Which of 10 crystals that contain titanium has a Drude plasma energy of 3.823 eV, to within 0.090 eV? The Drude plasma energy is calculated for one candidate at a time, with PBEsol in the unnamed plane-wave code.

From previous calculations we already know the Fermi velocity of each candidate. These values are collected in the following table.

```
candidate          mean Fermi velocity (×10⁵ m/s)
TiAlRu2 (Heusler)                             3.4
TiNbAl2 (I-4m2)                               3.3
TiMo3 (Fm-3m)                                 5.7
TiGe3 (I4/mmm)                                4.6
TiS (P4/nmm)                                  3.5
TiWSiC (Pmm2)                                 2.4
Ti2InCu (I4/mmm)                              3.4
TiAg3 (P4/mmm)                                3.9
TiWGe (I4mm)                                  3.4
Ti2NiMo (Heusler)                             3.5
```

Previous work on crystals that contain titanium shows that a higher Fermi velocity mostly comes with a higher Drude plasma energy, which gives us a sensible order in which to try the candidates.

We start with TiAlRu2. Its Drude plasma energy is calculated to be 4.879 eV. To bring the value down, we pick a crystal with a lower Fermi velocity: TiWSiC, at 2.4 ×10⁵ m/s. This gives 3.632 eV. Too low. A higher Fermi velocity should help, so TiNbAl2 is next, with a Fermi velocity of 3.3 ×10⁵ m/s. It gives 3.816 eV. That matches the target of 3.823 eV within the tolerance, and the search is complete after three runs.